Matching a wanted Fermi velocity within crystals of three elements

Which of 10 crystals of three elements has a Fermi velocity of 2.52 ×10⁵ m/s, within 0.20 ×10⁵ m/s? I worked through them one at a time with vdW-DF-cx calculations in SIESTA. The structures were relaxed beforehand with PBEsol, not with the method used for these values.

The table below gives the known mean atomic mass of each candidate.

| candidate | mean atomic mass (u) |
|---|---|
| TlAgSe2 (R-3m) | 117.5 |
| VCrSe2 (P-3m1) | 65.2 |
| LuGa2Pt (P4/mmm) | 127.4 |
| LuPtSn2 (P4/mmm) | 151.9 |
| Co2RhMo (P3m1) | 79.2 |
| GaAuRu2 (P4/mmm) | 117.2 |
| Ni2RhMo (P3m1) | 79.1 |
| CoNiRu (P3m1) | 72.9 |
| ZrHfN2 (P-6m2) | 74.4 |
| HfWN2 (P-6m2) | 97.6 |

Among crystals of three elements, a higher mean atomic mass has mostly gone with a higher Fermi velocity in earlier results. I relied on that when picking candidates.

The first run, on Co2RhMo, gives 3.18 ×10⁵ m/s. Since the value is too high, the next choice is VCrSe2, whose mean atomic mass is lower at 65.2 u. The result is 2.44 ×10⁵ m/s. This crystal is the one I was searching for.